## Tuning the band gap of CO2 (rutile) by varying the pressure

Which pressure brings the band gap of CO2 (rutile) to 11.83 eV within 0.02 eV? DD-r2SCANH runs in the unnamed code decide it. All structures had been relaxed with HSE06+D3 before these calculations. The settings are limited to 0, 0.5, 1, 1.5 and 2 GPa.

Beginning at 0 GPa: 11.94 eV.

With the first run at an end of the range and its value too high, only one direction is left. Running 1 GPa gives 11.76 eV.

The last two points, joined by a straight line, give about 0.61 GPa. Closest available is 0.5 GPa, giving 11.83 eV.

The target of 11.83 eV is met within tolerance, so the search stops here.

All runs above are tabulated here in order of execution.

| pressure (GPa) | band gap (eV) |
|---|---|
| 0 | 11.94 |
| 1 | 11.76 |
| 0.5 | 11.83 |